ScV2BrN2 (P-6m2): strain along [1-100] under uniaxial stress required for a target volume per atom

For ScV2BrN2 (P-6m2), the strain along [1-100] under uniaxial stress giving a volume per atom of 12.87 Å³ within 0.02 Å³ is sought by calculation (PBEsol, Quantum ESPRESSO 7.5). The calculations can be done at 0, +1.5, +3 and +4.5 % and at no other settings.

Starting at +4.5 %, the result is 12.99 Å³.

The value is too high. Stretching a crystal usually gives it more volume, so the search moves to +1.5 %, which gives 12.74 Å³.

The last two runs, joined by a straight line, put the target near +3.1 %. At +3 %, the nearest setting, the result is 12.87 Å³.

That meets the target 12.87 Å³ within tolerance. Search stopped after three runs.